**Search among crystals of three elements for a crystal with a given maximum zone-centre phonon frequency without LO shift**

To find a maximum zone-centre phonon frequency without LO shift of 140.69 cm⁻¹ within 20.00 cm⁻¹ among 12 crystals of three elements, candidates are calculated one at a time with r2SCAN+rVV10 in the unnamed code. Values of bulk modulus for all candidates, taken from earlier calculations, are as follows.

```
candidate  structure  bulk modulus (GPa)
WMoO4          P-6m2              116.76
MgBe3O4        I-42m              194.97
YIn2N3         P-3m1              181.35
PbSO4         Pmn2_1               52.73
CrMoS4         P-6m2               56.02
Ge2SeS          R-3m               67.90
Sc4GeTe7       P-3m1               32.05
CdPbI4          R-3m               16.37
Ga2TeSe       P6_3mc               28.78
AgAu3O2         R-3m               86.22
Be3HgO4        I-42m              183.18
GaAlN2          P3m1              207.23
```

Earlier results for crystals of three elements show that those with a higher bulk modulus mostly have a higher maximum zone-centre phonon frequency without LO shift, which guides the choice. The search begins with CrMoS4, with a maximum zone-centre phonon frequency without LO shift of 503.08 cm⁻¹. The value exceeds the target, so CdPbI4, with a lower bulk modulus of 16.37 GPa, comes next and gives 139.29 cm⁻¹. This crystal matches the target of 140.69 cm⁻¹ within tolerance and is the one sought, found after two runs.